**GaAlN2 (P3m1): mean nearest-neighbour distance as a function of biaxial strain in the (0001) plane**

The question is at which biaxial strain in the (0001) plane the mean nearest-neighbour distance of GaAlN2 (P3m1) reaches 1.9017 Å, within 0.0020 Å. Calculations with PBEsol in VASP answer it. Each run must use one of the settings -2, -1, 0, +1 and +2 %.

Run one is at 0 %. It gives 1.9104 Å. The result up to now is too high. The relevant fact is that stretching a crystal usually moves its atoms apart. This points toward −2 %. At −2 % the value is 1.8929 Å.

Drawing a straight line through the last two results gives about −1.0 %. The closest setting available is −1 %. It yields 1.9028 Å. This value counts as a match for the target of 1.9017 Å. The search ends here.

The runs are summarized below. The rows follow the sequence of calculations.

| strain (%) | mean nearest-neighbour distance (Å) |
|---|---|
| 0 | 1.9104 |
| −2 | 1.8929 |
| −1 | 1.9028 |